The task is to bring the mean nearest-neighbour distance of SiGe (zinc blende) to 2.423 Å, within 0.001 Å, by changing the biaxial strain in the (110) plane. Each run is a PBEsol calculation in Quantum ESPRESSO 7.5. The available settings are 0, +1.2, +2.4 and +3.6 %. Runs at any other setting are not possible.

We begin with 0 % and obtain 2.398 Å. With the value too low, and knowing that stretching a crystal usually moves its atoms apart, we choose +2.4 %. This run gives 2.415 Å. Fit a straight line to the last two points. It predicts the target at about +3.5 %. So we try +3.6 %, which gives 2.423 Å. That is within the tolerance, so the search stops here.

Each run is shown below, in the order in which it was made.

| strain (%) | mean nearest-neighbour distance (Å) |
|---|---|
| 0 | 2.398 |
| 2.4 | 2.415 |
| 3.6 | 2.423 |